At which biaxial strain in the (001) plane does the volume per atom of Sc2Si2O7 (C2/m) come to 11.52 Å³, within 0.02 Å³? We run PET-OMat-S+D3(BJ) calculations in UPET 0.3.1 to find out. At present the workflow accepts just the settings -2, -1, 0, +1 and +2 %.

The first run, at 0 %, gives 11.62 Å³. The last run leaves the value too high. It is known that stretching a crystal usually gives it more volume. Accordingly, the next run takes -2 %, giving 11.39 Å³. Drawing a straight line through the last two results, we expect the target at about -0.9 %. The closest setting we can use is -1 %, which gives 11.51 Å³. This is within the tolerance, so the search ends.